The aim of this search is the strain along [001] under uniaxial stress that brings the volume per atom of BP (zinc blende) to 11.55 Å³ within 0.01 Å³. All runs use PBEsol in VASP 6.6.1. I have set up calculations at 0, +0.8, +1.6 and +2.4 % only. Settings between these values are not possible.

My first calculation was at +2.4 %. The result is 11.73 Å³. The value so far was too high. Since stretching a crystal usually gives it more volume, I moved to +1.6 %, on the side this points to, and obtained 11.67 Å³. Fitting a line to the last two runs puts the target at about 0.00 %, so I went to 0 % as the nearest setting. It gives 11.55 Å³. This meets the target within the tolerance, so I concluded the search after three runs.